Which of 9 films that contain tin has an electron affinity of 5.2 eV, within 0.1 eV? We answer this by calculating candidates one by one with PBEsol in VASP.

We begin from the mean nearest-neighbour distance of each candidate, known from earlier calculations and shown in the table below.

<table>
<tr><th>candidate</th><th>crystal structure</th><th>film</th><th>mean nearest-neighbour distance (Å)</th></tr>
<tr><td>HgSnN2(11-20)</td><td>R3m</td><td>3.6 Å</td><td>1.991</td></tr>
<tr><td>TiSnO4(010)</td><td>Cmmm</td><td>6.7 Å</td><td>1.945</td></tr>
<tr><td>SnPb2TeSe2(100)</td><td>Immm</td><td>4.3 Å</td><td>2.833</td></tr>
<tr><td>Sn4Pb2Te3Se3(110)</td><td>P2/m</td><td>3.8 Å</td><td>2.762</td></tr>
<tr><td>GeSnSb2Te3Se2(010)</td><td>Cm</td><td>11.8 Å</td><td>2.712</td></tr>
<tr><td>HfSnO4(010)</td><td>P2_1/m</td><td>3.4 Å</td><td>1.980</td></tr>
<tr><td>Ba2SnO4(001)</td><td>–</td><td>13 Å, Ba at the surface</td><td>2.257</td></tr>
<tr><td>TiNiSn(110)</td><td>half-Heusler</td><td>4.1 Å</td><td>2.369</td></tr>
<tr><td>SnSiO4(010)</td><td>P2_12_12</td><td>4.9 Å</td><td>1.733</td></tr>
</table>

The choice is guided by a trend seen in earlier results for films that contain tin: a larger mean nearest-neighbour distance mostly comes with a smaller electron affinity.

We begin with HgSnN2(11-20), which gives 4.6 eV. This is too low, so we turn to a crystal with a smaller mean nearest-neighbour distance: SnSiO4(010), with 1.733 Å. It gives 5.2 eV. It matches the target of 5.2 eV, and the search stops with this crystal.